The target is a lattice parameter a of 3.1911 Å for ZrHfTaN3 (P3m1), within 0.0050 Å. The setting to vary is pressure. Each run uses PET-MAD-S 1.6 in UPET. The settings at which a calculation may be performed are restricted to 0, 5, 10 and 20 GPa.

At 5 GPa, the first run yields 3.1823 Å. So far the result was too low. It is known that pressure usually shortens the lattice parameters. That pointed to 0 GPa as the next setting. The run gave 3.2050 Å. Between 0 GPa and 5 GPa there is no other setting. The target, 3.1911 Å, falls between their results. Neither is close enough. The best result is 3.1823 Å, from 5 GPa. Interpolating linearly gives an estimate of about 3.1 GPa.